Among 12 crystals of space group P3m1, we look for one with an elastic constant C13 of 183.42 GPa, within 6.00 GPa. Each candidate is calculated in turn, using PET-OMAD-S in UPET.

Earlier calculations give the following values of formation energy for the candidates.

```
candidate    formation energy (eV/atom)
GaInBN3                          -0.151
Zn2Hg2SeS3                       -0.445
HfTiNb2C2N2                      -1.167
Zn2CdHgTe4                       -0.308
ZrTaWC3                          -0.551
ZrTa3Nb4N8                       -1.392
CsAu3IN                           0.098
VSi3C4                           -0.134
Ga3InB2N6                        -0.323
PdPtPbSb                         -0.339
TaWMoP3                          -0.750
AlGa2As2P                        -0.375
```

We choose with a rule drawn from earlier results for crystals of space group P3m1: a higher formation energy mostly means a lower elastic constant C13.

The search begins with PdPtPbSb, which gives 89.22 GPa. Too low. The next candidate, TaWMoP3, has a lower formation energy (-0.750 eV/atom) and gives 185.93 GPa. So this crystal is the answer, matching 183.42 GPa closely enough.